A search among crystals that contain indium for a chosen band gap

Among 9 crystals that contain indium, a crystal with a band gap of 1.54 eV, within 0.10 eV, was sought. Candidates were calculated one after another with mBJ in VASP. The structures used here had previously been relaxed with PBEsol.

For all candidates, the mean atomic mass had already been established. It is listed below.

```json
[
  {"candidate": "AlInAs2 (P-4m2)", "mean atomic mass (u)": 73},
  {"candidate": "ScIn3O6 (R3)", "mean atomic mass (u)": 49},
  {"candidate": "ZnAlInO4 (R3m)", "mean atomic mass (u)": 39},
  {"candidate": "ScInN2 (P2/m)", "mean atomic mass (u)": 47},
  {"candidate": "YAlIn2N4 (P3m1)", "mean atomic mass (u)": 50},
  {"candidate": "LiInSe2 (R-3m)", "mean atomic mass (u)": 70},
  {"candidate": "ScGa2InO6 (R3)", "mean atomic mass (u)": 40},
  {"candidate": "YSc4AlInN7 (Cm)", "mean atomic mass (u)": 36},
  {"candidate": "GaInHgTe4 (I-4)", "mean atomic mass (u)": 128}
]
```

Among crystals that contain indium, earlier results had shown that a higher mean atomic mass was mostly accompanied by a smaller band gap. I used this to choose the next candidate. First, ScGa2InO6 was calculated, with a result of 4.83 eV. Since the result was too high, the next candidate was chosen with a higher mean atomic mass. This was GaInHgTe4 (128 u), which gave 1.31 eV. To bring the value up, the search moved to a lower mean atomic mass: AlInAs2, with 73 u, gave 1.58 eV. This crystal met the target within the tolerance, which concluded the search after three runs.